## Which of the crystals that contain selenium has the wanted mean nearest-neighbour distance

The search covers 10 crystals that contain selenium. The goal is a mean nearest-neighbour distance of 2.974 Å, within 0.020 Å. Each candidate is calculated in turn with PBE in VASP 6.6.1.

The candidates and their known mean atomic mass are as follows:

```
candidate            mean atomic mass (u)
AlCuSeO (R3m)                          46
Zn5Se2S3 (Cm)                          58
AlAuSe2 (P3m1)                         95
Ge4SnSe5 (I4/mmm)                      80
Cd6TeSe2S3 (P4/mmm)                    88
Sr2Ti2Se3O3 (Cmmm)                     56
ZnHgTeSe (Pmm2)                       118
Pb3TeSeS (Cm)                         143
Mg6Se5S (Cm)                           48
Cu2MoSnSe6 (R3)                        82
```

For crystals that contain selenium, earlier results link mean atomic mass and mean nearest-neighbour distance. A higher mean atomic mass usually comes with a larger mean nearest-neighbour distance. The next candidate is chosen on this basis.

1. The search starts with Cu2MoSnSe6, whose mean nearest-neighbour distance is 2.426 Å.
2. This is below the target. A candidate with a higher mean atomic mass is needed, and Pb3TeSeS (143 u) is chosen. It gives 2.981 Å.

This crystal is the one sought. No further candidates need checking.